Determination of the share of Sn replaced by C that yields a target volume per atom in Si3Sn (P-4m2)

This section determines the share of Sn replaced by C at which the volume per atom of Si3Sn (P-4m2) equals 14.620 Å³ to within 0.400 Å³, using PET-OMAD-S calculations in UPET 0.3.1. The available runs are restricted to 0, 25, 50, 75 and 100 %, and no intermediate settings can be computed.

The first run, at 0 %, gives 23.192 Å³.

The search began at an extreme of the available settings. The value obtained there was too high, which leaves only settings on one side. Of these, 50 % is taken next and gives 18.518 Å³.

From a linear estimate based on the last two runs, the target lies at about 92 %. The next run is therefore made at 100 %, the nearest available setting, and gives 14.595 Å³.

The target, 14.620 Å³, is thus reached within the tolerance after three runs.